The aim is to find the pressure that brings the mean nearest-neighbour distance of ScNiO3 (P4mm) to 1.8908 Å, with a tolerance of 0.0008 Å. Runs were done with PBEsol in VASP. Only a fixed set of settings can be used for the runs, namely 0, 1.5, 3, 4.5 and 6 GPa.

Starting at 1.5 GPa, the result is 1.8985 Å. The value so far is too high. Since pressure usually brings the atoms closer together, the next run uses 3 GPa, which gives 1.8945 Å. A linear estimate from the last two runs puts the target at about 4.4 GPa. The closest setting available, 4.5 GPa, was used and gives 1.8906 Å. The result is close enough to the target of 1.8908 Å, and three runs were needed in total.

All runs described above are listed below in the order in which they were carried out.

| pressure (GPa) | mean nearest-neighbour distance (Å) |
|---|---|
| 1.5 | 1.8985 |
| 3 | 1.8945 |
| 4.5 | 1.8906 |